# Searching crystals of three elements for a target band gap

The search is among 12 crystals of three elements. The target is a band gap of 1.9 eV, within 0.1 eV. Calculations are made singly, with PBE0 in VASP. The crystal structures were relaxed beforehand with PBEsol. This is a different method.

The table below gives the known mean atomic mass of every candidate.

| candidate | structure | mean atomic mass (u) |
|---|---|---|
| GaAlP2 | Pmm2 | 39.7 |
| CdSnO3 | Pnma | 55.8 |
| Al3AsP2 | I-4m2 | 36.3 |
| GaAlN2 | P3m1 | 31.2 |
| NaCoO2 | R-3m | 28.5 |
| Mg2SnO4 | spinel | 33.0 |
| Ag3AsSe3 | R3c | 90.8 |
| WMoO6 | P4/mmm | 47.0 |
| CaTiO3 | Amm2 | 27.2 |
| HfTi3O8 | C2/m | 37.5 |
| Ag3AsS3 | R3c | 70.7 |
| Y2AsN | P3m1 | 66.7 |

Earlier results for crystals of three elements show that those with a higher mean atomic mass mostly have a smaller band gap. This is used to guide the choice.

For HfTi3O8, taken first, a band gap of 4.2 eV is found.

The value is too high. The next candidate, Ag3AsS3, has a higher mean atomic mass (70.7 u). For it, 2.4 eV is obtained.

The result is too high. A higher mean atomic mass is therefore sought. Ag3AsSe3 is chosen (90.8 u), and it gives 1.9 eV.

The target of 1.9 eV is met by this crystal. The search stops here.